Search for a given minimum direct gap among crystals of space group P3m1

Among 11 crystals of space group P3m1, one with a minimum direct gap of 1.3 eV, within 0.1 eV, was sought. Candidates were calculated one after another with RPBE, using SIESTA. Before these calculations, all structures had been relaxed with PBEsol.

Each candidate's mean atomic mass had been known before the search and is given here.

```
candidate    mean atomic mass (u)
Mg4Cd4Te7Se                  94.9
ScGa3In2N6                   47.3
Si3CO8                       18.7
Zn5HgS6                      60.0
TiSi3O8                      21.7
ZrSiC2                       35.8
Y2AlInN4                     47.0
ZnCdO2                       52.4
Sc2AlGa3N6                   34.2
Al5InN6                      27.8
MgZn3S4                      43.6
```

The choice of candidates followed earlier results for crystals of space group P3m1, in which a higher mean atomic mass mostly came with a smaller minimum direct gap. Al5InN6 was calculated first. Its minimum direct gap was 1.6 eV. The result was too high, so a crystal with a higher mean atomic mass was taken next: Sc2AlGa3N6, whose mean atomic mass is 34.2 u. It gave 1.9 eV. The value for Sc2AlGa3N6 ran against the rule of thumb. The mean atomic mass was therefore not the only factor. A candidate with a higher mean atomic mass was needed because the result was too high. MgZn3S4, with 43.6 u, gave 2.8 eV. The result for MgZn3S4 moved away from the target, against the rule of thumb, so the mean atomic mass was not all that counted. A candidate with a higher mean atomic mass was needed because the result was too high. Zn5HgS6, with 60.0 u, gave 1.4 eV. As this crystal met the target of 1.3 eV, it was taken as the result of the search.